This entry searches 11 crystals of space group P3m1 that contain tin for a density of 3.8 g/cm³, allowing a deviation of 0.1 g/cm³. Each candidate is calculated separately with PBE in ABINIT 10.8.3. Each candidate is listed below with its mean atomic mass, a quantity already known:

<table>
<tr><th>candidate</th><th>mean atomic mass (u)</th></tr>
<tr><td>Si2GeSn</td><td>61.88</td></tr>
<tr><td>HfTiSn2O8</td><td>49.31</td></tr>
<tr><td>Si3SnC4</td><td>31.38</td></tr>
<tr><td>Si2Sn</td><td>58.29</td></tr>
<tr><td>CaGaSnH</td><td>57.38</td></tr>
<tr><td>Y2MgAg2Sn</td><td>89.43</td></tr>
<tr><td>CdSnSe2</td><td>97.27</td></tr>
<tr><td>Si3Sn</td><td>50.74</td></tr>
<tr><td>Si5GeSn2</td><td>56.31</td></tr>
<tr><td>Y2MgAu2Sn</td><td>119.13</td></tr>
<tr><td>HfTi2SnO8</td><td>43.41</td></tr>
</table>

The selection is guided by a trend found earlier for crystals of space group P3m1 that contain tin: those with a higher mean atomic mass tend to have a higher density.

Starting with CdSnSe2, one obtains a density of 4.7 g/cm³. A lower mean atomic mass is called for, as the last value was too high. For Y2MgAg2Sn, with a mean atomic mass of 89.43 u, the calculation gives 6.1 g/cm³. The outcome for Y2MgAg2Sn departs from what the mean atomic mass would suggest, moving away from the target. With this in mind, the search is continued. As the result exceeds the target, the next candidate should have a lower mean atomic mass. HfTiSn2O8, with 49.31 u, gives 2.9 g/cm³. A straight line through the preceding two results points to a mean atomic mass of about 60.59 u. The candidate nearest this value is Si2GeSn (61.88 u), for which 4.1 g/cm³ is obtained. Drawing a straight line through the last two points, one expects the target at a mean atomic mass of roughly 58.74 u. Si2Sn, with 58.29 u, lies nearest to this and yields 3.8 g/cm³. The search thus ends with this crystal, whose value matches the target of 3.8 g/cm³ within the tolerance.